The aim is to find the share of Ca replaced by Sr that brings the volume per atom of CaMg2 (P6_3/mmc) to 29.616 Å³, within 0.200 Å³. This is done by a sequence of calculations with PET-MAD-S 1.6 in UPET 0.3.1. The settings open to calculation are restricted to 0, 25, 50, 75 and 100 %.

A first calculation is made at 100 %, giving 32.192 Å³.

A value that is too high was obtained in the first run, which used the end point of the range of settings. The remaining settings all lie on one side of it, and 50 % is taken next. It gives 30.354 Å³.

A linear estimate from the last two runs places the target at about 30 %. The run is therefore made at 25 %, the nearest available setting, and yields 29.515 Å³.

This is within the tolerance, and the search ends.